At which biaxial strain in the (001) plane does MoSi2 (I4/mmm) reach a minimum optical phonon frequency of 242.57 cm⁻¹, within 2.00 cm⁻¹? PBE calculations in SIESTA 5.4.2 answer this. Runs are possible only at -2, -1, 0, +1 and +2 %.

The first run, at 0 %, gives 267.37 cm⁻¹. Too high, and one run shows no direction, so a second run follows at -2 %: 291.48 cm⁻¹. A linear estimate puts the target at about +2.1 %, so +2 % is next and gives 242.78 cm⁻¹. This is within the tolerance of the target, so the search ends.